Determination of the biaxial strain in the (001) plane at which Li3PO4 (Pnma) attains a specified mean nearest-neighbour distance

This entry documents a search for the biaxial strain in the (001) plane at which Li3PO4 (Pnma) attains a mean nearest-neighbour distance of 1.7030 Å (tolerance 0.0010 Å), using MACE-MPA-0 in MACE 0.3.16. The search is restricted to the computed settings, namely -3, -2, -1 and 0 %.

The run at 0 %, the first of the series, gives 1.7096 Å. As stretching a crystal usually moves its atoms apart, and the value obtained so far was too high, the search continued with -1 %. The result was 1.7067 Å.

On a straight line through the last two results, the target lies at approximately -2.3 %. At -2 %, the closest available setting, the value is 1.7004 Å. No setting meets the tolerance. The target of 1.7030 Å lies between the results for the neighbouring settings -2 % and -1 %, but neither is close enough. The closer of the two is -2 %, with 1.7004 Å. A straight line between the two results reaches the target at about -1.6 %.